This memo reports a search for the volume per atom at which CaSe (zinc blende) has a pressure of 2.5 GPa, to within 0.2 GPa. All runs use r2SCAN in the unnamed plane-wave code. Only the following settings can be checked: 33.157, 34.566, 35.273, 35.778, 35.977, 36.331 and 37.741 Å³.

Run 1 was made at 37.741 Å³ and gave -2.1 GPa. Current result: too low. It is known that a smaller volume means a higher pressure. That points to 36.331 Å³, which gives -1.0 GPa. A straight line through the last two runs reaches the target at about 31.84 Å³. The nearest available setting is 33.157 Å³, which gives 2.5 GPa. The result meets the target (2.5 GPa) within tolerance. Search complete.